Identifying crystals of three elements with a target minimum direct gap

Which of 12 crystals of three elements has a minimum direct gap of 4.585 eV, within 0.200 eV? To answer this, the minimum direct gap is calculated candidate by candidate at the PBE level using CP2K 2026.2. Prior to these calculations, all structures were relaxed using LDA.

The candidates and their known values of the mean atomic mass are given in the following table.

```
candidate        mean atomic mass (u)
Cs2TiF6 (P-3m1)                  47.5
BaSnS2 (P2_1/c)                  80.0
MgSiO3 (Pbcn)                    20.1
MgGeO3 (R-3)                     29.0
Zn5TeS4 (I-4m2)                  58.3
CaZrO3 (Pnma)                    35.9
Cd3Te2Se (P3m1)                 111.9
AlB5N6 (Cm)                      13.8
HfTiO4 (I-4m2)                   48.4
ZrHf3O8 (P-4m2)                  62.9
Zr3HfS8 (P-4m2)                  59.1
CaSiO3 (Pnma)                    23.2
```

Among crystals of three elements, previous calculations show that a higher mean atomic mass generally accompanies a smaller minimum direct gap. The selection is informed by this correlation.

The search starts with Zr3HfS8, yielding 0.813 eV.

With the value too low, a lower mean atomic mass is sought, and AlB5N6 (13.8 u) is selected. It returns 5.556 eV.

Joining the two most recent results with a straight line indicates a mean atomic mass of roughly 23.1 u. CaSiO3, at 23.2 u, is the closest remaining choice and returns 4.551 eV.

As this matches the target within the tolerance, the crystal sought has been found and the search terminates.